# Searching crystals that contain lithium for a target band gap

Among 13 crystals that contain lithium, the question is which has a band gap of 7.28 eV, within 0.20 eV. To answer it, candidates are calculated in turn with HSE06@PBE in GPAW. Before these calculations, the structures had been relaxed with another method, LDA. The mean atomic mass of each candidate is already known and is listed in the table below.

| candidate | mean atomic mass (u) |
|---|---|
| Li2TeO3 (Cc) | 32 |
| Cs2LiBiCl6 (P4/mmm) | 69 |
| LiAlO2 (R-3m) | 16 |
| Li2NbBiO6 (R3) | 41 |
| Li2SiGeO5 (Cc) | 22 |
| Li2SiO3 (Cmc2_1) | 15 |
| NaLiZn3Te4 (P-43m) | 82 |
| KLi4NbO5 (P-1) | 22 |
| Li2InCl5 (I4/m) | 38 |
| K2LiBiCl6 (P4/mmm) | 51 |
| Li7TaSe6 (R3) | 50 |
| LiAlTe2 (R-3m) | 72 |
| LiGaO2 (P4/mmm) | 27 |

To choose among the candidates, we use what earlier results for crystals that contain lithium show: a higher mean atomic mass mostly comes with a smaller band gap.

For Li7TaSe6, the first candidate, the calculated band gap is 1.68 eV. Because this is too low, we try Li2SiO3, which has a lower mean atomic mass (15 u), and obtain 7.33 eV. This crystal is the one that was looked for, so the search ends here.